**Finding a crystal of chosen mean nearest-neighbour distance among crystals that contain calcium**

Calculations with PBE+U in the unnamed code are run on one candidate at a time to find which of 10 crystals that contain calcium has a mean nearest-neighbour distance of 3.263 Å, within 0.070 Å. Listed below is the mean atomic mass of each candidate, known beforehand.

```
candidate	mean atomic mass (u)
SrCaZr2O6 (Cmmm)	40.6
SrCaTi2O6 (Cmmm)	31.9
SrCaTi2O6 (Pmm2)	31.9
CaYMg4 (F-43m)	37.7
CaZnC2O6 (R-3)	22.5
SrCaHf2O6 (Cmmm)	58.1
CaCO3 (R-3c)	20.0
CaLaMg4 (F-43m)	46.0
Ca2ZrTiO6 (I4/m)	31.5
CaMg4Sc (F-43m)	30.4
```

The choice is guided by earlier results for crystals that contain calcium: where the mean atomic mass is higher, the mean nearest-neighbour distance is mostly larger too.

The first candidate is Ca2ZrTiO6, with a mean nearest-neighbour distance of 2.082 Å. The result falls short, so a higher mean atomic mass is tried: CaLaMg4, at 46.0 u, gives 3.274 Å. The result is close enough to the target, and the search among crystals stops here.